Using GPAW with PBEsol, we search for the share of Ti replaced by V at which TiN (rock salt) has a density of states near the Fermi level of 0.55 states/eV per atom, to within 0.02 states/eV per atom. Runs can be done at 0, 25, 50, 75 and 100 %, but not at any setting in between or beyond.

We start at 50 % and get 0.65 states/eV per atom. That is too high, and one run does not show which way to go, so a second run is made at 75 %. It gives 0.74 states/eV per atom.

A linear estimate from the last two runs points to about 22 %. We use 25 %, the nearest setting we can run, and obtain 0.54 states/eV per atom. This result is close enough, so no further runs are needed.

All runs from this study are collected in the following table, from first to last.

| share replaced (%) | DOS within 0.4 eV of the Fermi level (states/eV per atom) |
|---|---|
| 50 | 0.65 |
| 75 | 0.74 |
| 25 | 0.54 |